At which biaxial strain in the (001) plane does the band gap of NaCl (rock salt) reach 4.97 eV, within 0.01 eV? This question is answered by calculations with PBEsol in FLEUR. The crystal structures had been relaxed with PBE before these calculations. Only the settings -2.4, -1.2, 0, +1.2 and +2.4 % can be used in the calculations.

A first calculation is made at 0 %. The result is 4.85 eV. This lies below the target. A second run at -1.2 % is needed to establish the direction, and it gives 4.91 eV. According to a straight line through the last two points, the target lies at roughly -2.4 %. At -2.4 %, the nearest available setting, the value is 4.97 eV. The result falls within the tolerance, and the search stops after three runs.

For reference, the following table summarises every run in the sequence in which it was performed.

\begin{tabular}{lr}
\hline
strain (\%) & band gap (eV) \\
\hline
0 & 4.85 \\
-1.2 & 4.91 \\
-2.4 & 4.97 \\
\hline
\end{tabular}